Finding the right biaxial strain in the (010) plane for a chosen volume per atom in CuAu3Sn4 (P2/m)

We want the biaxial strain in the (010) plane at which CuAu3Sn4 (P2/m) has a volume per atom of 21.62 Å³, to within 0.02 Å³, and we find it with r2SCAN calculations in VASP. The possible settings are -2.4, -1.6, -0.8 and 0 %. Runs at other values are not an option.

At 0 %, the first calculation comes out at 21.94 Å³.

The value so far is too high. Since stretching a crystal usually gives it more volume, the next setting to try is -0.8 %, which gives 21.79 Å³.

A straight line through the last two runs reaches the target at about -1.71 %. The nearest available setting is -1.6 %, which gives 21.63 Å³.

That is within the tolerance, so the search ends here after three runs.